For NiW (P4/mmm), we search for the biaxial strain in the (001) plane that gives a volume per atom of 12.89 Å³, within 0.02 Å³, using PBEsol as implemented in Quantum ESPRESSO. We compute this quantity only at -1.6, -0.8, 0, +0.8 and +1.6 %.

A first calculation at +1.6 % gives 13.13 Å³. Because stretching a crystal usually gives it more volume and the present value is too high, we choose 0 % as the next setting. It gives 12.95 Å³.

Drawing a straight line through the two latest results places the target at about −0.53 %. At the nearest setting, −0.8 %, we find 12.88 Å³. The result meets the tolerance, and no further runs are needed.